The aim is to find the pressure at which K4PbO4 (P-1) has a lattice parameter a of 6.478 Å, within 0.004 Å. Method: PET-OMAD-S in UPET 0.3.1. Runs are possible only at the following settings: 0, 0.5, 1 and 1.5 GPa.

The first run, at 0 GPa, gives 6.532 Å. So far the result is too high. Because pressure usually shortens the lattice parameters, the search moves to 1 GPa, which gives 6.477 Å. The result lies within the tolerance, so no further run is needed. Between the runs, the target of 6.478 Å lies at about 0.982 GPa.